At which biaxial strain in the (001) plane does the in-plane stress of Ti3Zn (Pmm2) reach -1.33 GPa, within 0.30 GPa? WC calculations in SIESTA answer this. Calculations are available only at -1.5, -0.75, +0.75 and +1.5 %.

Starting at +0.75 %, the run gives 1.48 GPa. So far the value is too high. It is known that more stretching needs more tensile stress. Accordingly -1.5 % is tried next and yields -3.01 GPa. Drawing a straight line through the last two runs puts the target near -0.66 %. The closest available setting is -0.75 %, which gives -1.53 GPa. With this run the target of -1.33 GPa is reached within the tolerance, after three runs in all.